### Locating a chosen minimum optical phonon frequency among crystals of two elements

Which of 9 crystals of two elements reaches a minimum optical phonon frequency of 134 cm⁻¹, within 6 cm⁻¹? We answer by computing candidates in turn with r2SCAN in VASP.

Previous calculations provide the volume per atom for all candidates. The table below collects them.

```
candidate   structure  volume per atom (Å³)
AlAs         wurtzite                 22.87
Si7Sn3            R3m                 24.23
CuSe         P4_2/mmc                 20.93
HfRh3      Cu3Au type                 14.97
IrSi2        fluorite                 15.27
WAs2             C2/m                 17.04
BaAl4          I4/mmm                 23.67
WMo2             Fmmm                 15.81
V2Ga           I4/mmm                 13.72
```

In earlier results for crystals of two elements, a larger volume per atom usually accompanies a lower minimum optical phonon frequency. Candidates are chosen with this in mind. Our first candidate, IrSi2, yields 271 cm⁻¹. Since the value is above the target, we try BaAl4, with a larger volume per atom of 23.67 Å³. This gives 74 cm⁻¹. Fitting a straight line to the last two results gives a volume per atom of about 21.11 Å³. Of the candidates left, CuSe lies closest with 20.93 Å³. The calculation returns 94 cm⁻¹. By a linear estimate, the target corresponds to a volume per atom of about 15.45 Å³. WMo2, at 15.81 Å³, is the nearest remaining choice. It yields 131 cm⁻¹. It matches 134 cm⁻¹ within the tolerance. The search ends after four runs.